Effect of strain along [100] under uniaxial stress on the uniaxial stress of CoW2B2 (Immm)

This section determines, by PET-OMAD-S calculations in UPET 0.3.1, the strain along [100] under uniaxial stress for which the uniaxial stress of CoW2B2 (Immm) is 2.757 GPa, within 0.400 GPa. No settings other than -1, -0.5, +0.5 and +1 % are accessible to calculation.

The initial run is made at -0.5 % and gives -2.387 GPa. At this stage the result was too low. It is known that more stretching needs more tensile stress. Accordingly, the search moved to +0.5 %, where the calculated value was 1.906 GPa. The last step went the right way but not far enough, so the next run is made further on, at +1 %. It gives 3.989 GPa. Between the adjacent settings +0.5 % and +1 % the calculated value passes the target of 2.757 GPa, but neither result is within the tolerance. Interpolating linearly gives an estimated setting of about +0.70 %. The closest result obtained is that for +0.5 %, 1.906 GPa.